This search looks for the biaxial strain in the (100) plane that brings the strain normal to the plane of TiMoN2 (Cc) to -0.6 %, within 0.1 %, using PBEsol in VASP. Runs are possible only at -1.5, -0.75, +0.75 and +1.5 %.

At -1.5 % the result is 1.5 %. Current result too high, and a crystal that is stretched in a plane usually gets thinner across it, so the search moves to +0.75 %. Result: -0.6 %. The search ends with this run, as the result lies within the tolerance.